Selecting from crystals of space group Cmmm that contain palladium by longitudinal speed of sound

This section describes a search among 13 crystals of space group Cmmm that contain palladium for a longitudinal speed of sound of 5.28 km/s, within a tolerance of 0.03 km/s. Each candidate was calculated in turn with EAM as implemented in LAMMPS. The table below lists the mean atomic mass of each candidate, which is already known.

| candidate | mean atomic mass (u) |
|---|---|
| CuPd3 | 96 |
| Ni3Pd | 71 |
| Co2NiPd | 71 |
| Fe2Ni2PdPt3 | 115 |
| Ni2PdPt | 105 |
| Fe2PdPt | 103 |
| Fe2Ni9Pd | 62 |
| Fe9Pd2Pt | 76 |
| FeCoPd2 | 82 |
| Co2PdPt | 105 |
| AuPd3 | 129 |
| Co3Pd | 71 |
| CoNi2Pd | 71 |

Earlier results for crystals of space group Cmmm that contain palladium show that those with a higher mean atomic mass mostly have a lower longitudinal speed of sound. We use this to guide the choice of candidates.

For the first candidate, CuPd3, the calculation yields a longitudinal speed of sound of 4.68 km/s. Too low a value calls for a lower mean atomic mass. The next candidate is Fe2Ni9Pd, at 62 u, and it gives 5.27 km/s. The search is complete: this is the crystal being looked for.